Target: a density of states near the Fermi level of 0.721 states/eV per atom (tolerance 0.010 states/eV per atom) for V2TeI2O (P4mm), adjusted through the pressure. Method: rev-vdW-DF2, Quantum ESPRESSO. Within this data set, the setting takes the values 0, 2, 4 and 8 GPa only.

A first run was made at 0 GPa. It gives 0.923 states/eV per atom.

A value that is too high at the very end of the range leaves only the settings on one side to be tried, and the search accordingly moved to 4 GPa, where the result was 0.726 states/eV per atom.

This is within the tolerance, and the search ends after two runs.